At what biaxial strain in its plane does MgCdH4O4 (single layer) have an ionisation energy of 5.587 eV, within 0.010 eV? Calculations with HSE06@PBE in GPAW answer this. The crystal structures had been relaxed with r2SCAN before these calculations. The data cover the settings 0, +1, +2 and +4 % and no others.

Starting at 0 % yields 5.532 eV. Too low a value at the very first setting, which lies at one end of the range, leaves settings on one side only. Of these, +1 % is tried next and gives 5.591 eV. That result meets the target of 5.587 eV within the tolerance, so no further runs are needed.